## Finding a crystal with a wanted density among crystals of space group P2/m

Goal of this workflow: among 14 crystals of space group P2/m, find one whose density is within 0.2 g/cm³ of 5.3 g/cm³. The candidates are calculated one at a time in GPAW at the PBEsol level.

For every candidate the mean atomic mass is known in advance, as shown here.

```
candidate   mean atomic mass (u)
Pb6SeS5                   123.54
Cu3PtSn4                  107.57
SnPbTeS                   121.39
Mg4GeSnO8                  29.75
ZrTiGe2O8                  34.36
HfSi3O8                    32.56
TaVO5                      44.56
TiTa2VB4                   62.99
NbVMo2                     83.94
Al6Cu4IrRu                 59.11
ZrTiGe2                    71.09
HfCrMo2                   105.60
MgCuHBr2                   49.73
Ag3RhSn4                  112.67
```

In earlier results for crystals of space group P2/m, the density was mostly higher where the mean atomic mass was higher. We use that to pick the next candidate.

1. We start with SnPbTeS, which gives 7.2 g/cm³.
2. Above target. Going to a lower mean atomic mass, we calculate HfCrMo2 (105.60 u) and get 11.3 g/cm³.
3. This did not go as the rule of thumb suggested: HfCrMo2 took us further from the target, so there is more to it than the mean atomic mass. We need to come down, so we try Mg4GeSnO8, whose mean atomic mass of 29.75 u is lower. The calculation gives 4.7 g/cm³.
4. Drawing a straight line through the two latest results, we expect the target near a mean atomic mass of 36.65 u. The closest remaining candidate is ZrTiGe2O8 (34.36 u), which gives 5.4 g/cm³.

The result lies within the tolerance, which makes this crystal the answer.